We sought the biaxial strain in the (001) plane at which WO2 (P4_2/mnm) had a density of 11.173 g/cm³, within 0.030 g/cm³, and answered the question with PET-OMAD-S in UPET. Calculations could be performed at -2.4, -1.2, 0, +1.2 and +2.4 %, and at these settings alone.

The value obtained in the first run, at +2.4 %, was 10.514 g/cm³. The value obtained so far was too low. Since stretching a crystal usually lowers its density, the next run used +1.2 %, which gave 10.705 g/cm³.

The last two runs, joined by a straight line, pointed to about -1.7 %. The next run was therefore made at -1.2 %, the nearest setting available, and gave 11.046 g/cm³. A straight line through the last two runs reached the target at about -2.1 %. The nearest available setting was -2.4 %, which gave 11.192 g/cm³. The result was therefore close enough to the target of 11.173 g/cm³, and no further runs were made.

The complete record of runs, in the order in which they were made, is given in the following table.

| strain (%) | density (g/cm³) |
|---|---|
| 2.4 | 10.514 |
| 1.2 | 10.705 |
| -1.2 | 11.046 |
| -2.4 | 11.192 |